At which biaxial strain in the (001) plane does FeGe2 (I4/mcm) attain a density of states near the Fermi level of 0.50 states/eV per atom, within 0.01 states/eV per atom? PBEsol calculations in GPAW 26.7.0 with local orbitals address this. Runs are available at -2, -1, 0, +1 and +2 % and at no intermediate values.

We start at +2 % and obtain 0.45 states/eV per atom. An initial calculation at the limit of the range gave a value below the target. Only settings in one direction are therefore left, and +1 % follows with 0.46 states/eV per atom. Following a straight line through the latest pair of runs points to roughly -3.0 %. The calculation at -2 % returns 0.55 states/eV per atom. Linear estimation from the last two points suggests about -0.3 %, so 0 % is run next, yielding 0.48 states/eV per atom. The linear estimate from the last two runs is about -0.6 %. At -1 %, nearest to it, the result is 0.51 states/eV per atom. Agreement with the target of 0.50 states/eV per atom is within the tolerance, which concludes the search after five runs.

The table below collects every run reported here, ordered as carried out.

```
strain (%)  DOS within 0.4 eV of the Fermi level (states/eV per atom)
2                                                                0.45
1                                                                0.46
-2                                                               0.55
0                                                                0.48
-1                                                               0.51
```